## Screening crystals that contain gallium for a target band gap

Using the unnamed code and r2SCAN, the band gap of 14 crystals that contain gallium is calculated candidate by candidate until one reaches 1.237 eV within 0.100 eV.

Already available for each candidate is its mean atomic mass, as listed here.

| candidate | mean atomic mass (u) |
|---|---|
| Ba5SrGaBiO2 (Pmm2) | 108 |
| Sc3Ga4InO12 (C2/m) | 36 |
| Zn4GaNi5 (P4/m) | 62 |
| Ga4In3P7 (R3m) | 60 |
| AlGa3Sb2P2 (Cm) | 68 |
| Sc3AlGaN5 (Cmcm) | 30 |
| Al2GaSbAsP (P1) | 59 |
| GaHO2 (Pnma) | 26 |
| AlGaIn2As2P2 (Fmm2) | 67 |
| ScGa2InSe6 (Imm2) | 77 |
| Ga6Sb2AsP3 (Pm) | 69 |
| Ba3Sr3GaBiO2 (P-4m2) | 99 |
| YV2GaO8 (I-4) | 32 |
| AlGaCo2Cu2Ru2 (P4mm) | 68 |

For crystals that contain gallium, a higher mean atomic mass mostly goes with a smaller band gap, as earlier results show. We use this to choose. The first candidate is Ba3Sr3GaBiO2, whose band gap comes out as 0.000 eV. To bring the value up, the next candidate has a lower mean atomic mass: ScGa2InSe6 (77 u). It returns 0.000 eV. Too low, then. Next is Al2GaSbAsP, whose mean atomic mass of 59 u is lower, and it yields 1.470 eV. By a straight line through the two latest results, the target lies near a mean atomic mass of 62 u. Trying Zn4GaNi5 (62 u) gives 0.000 eV. As the value falls short of the target, the next candidate should have a lower mean atomic mass. This is Ga4In3P7, at 60 u, which gives 1.203 eV. This is the crystal we were looking for, so the search ends.